This memo sets out a search for the pressure giving CaO (rock salt) a density of 3.71 g/cm³ within 0.02 g/cm³, using LDA calculations in CP2K. Only the settings 0, 4, 8, 12 and 16 GPa are available for calculation.

A first calculation at 0 GPa yields 3.52 g/cm³. The result stands too low, and pressure raises the density. On that basis 8 GPa is chosen next and gives 3.72 g/cm³. The value falls within tolerance, which concludes the search after two runs. An interpolation between the results places an exact 3.71 g/cm³ at about 7.60 GPa.